### Selection from crystals of space group I4/mmm on the basis of maximum zone-centre phonon frequency without LO shift

For a set of 15 crystals of space group I4/mmm, a candidate with a maximum zone-centre phonon frequency without LO shift of 661 cm⁻¹, within 30 cm⁻¹, was sought. The calculations were performed with VASP and PBEsol, one candidate at a time.

For each candidate, the mean nearest-neighbour distance obtained in earlier calculations is summarized in the table below.

| candidate | mean nearest-neighbour distance (Å) |
|---|---|
| Li2Ta2PbO7 | 2.038 |
| SrCu2P2 | 2.530 |
| GaPb2 | 3.166 |
| Ti2MoCN2 | 2.110 |
| Zr4P4C | 2.440 |
| Al2Ga | 2.834 |
| WMo2 | 2.718 |
| Al2GaN3 | 2.027 |
| Li2YB2C | 1.928 |
| YNi2Si2 | 2.428 |
| Zr2VN3 | 2.148 |
| K2MgF4 | 2.168 |
| Sc2TeO2 | 2.319 |
| K5Sr2Bi3 | 3.570 |
| La2TeS2 | 2.951 |

Among crystals of space group I4/mmm, a larger mean nearest-neighbour distance has been found in earlier results to go mostly with a lower maximum zone-centre phonon frequency without LO shift, and the selection was guided accordingly.

1. The search was started with Sc2TeO2, giving 558 cm⁻¹.
2. A crystal with a smaller mean nearest-neighbour distance was required, since the result was too low. For K2MgF4, with 2.168 Å, the calculation yielded 488 cm⁻¹.
3. The result for K2MgF4 moved away from the target, contrary to the rule of thumb, which indicates that the mean nearest-neighbour distance is not the only factor. The search was nevertheless continued. As the value was too low, Li2YB2C was taken next because of its smaller mean nearest-neighbour distance of 1.928 Å. A value of 1404 cm⁻¹ was obtained.
4. According to a linear estimate, the target corresponded to a mean nearest-neighbour distance of about 2.123 Å. The next candidate was Ti2MoCN2 (2.110 Å), which gave 634 cm⁻¹.

This crystal matches the target of 661 cm⁻¹ within the tolerance and was accordingly taken as the result of the search.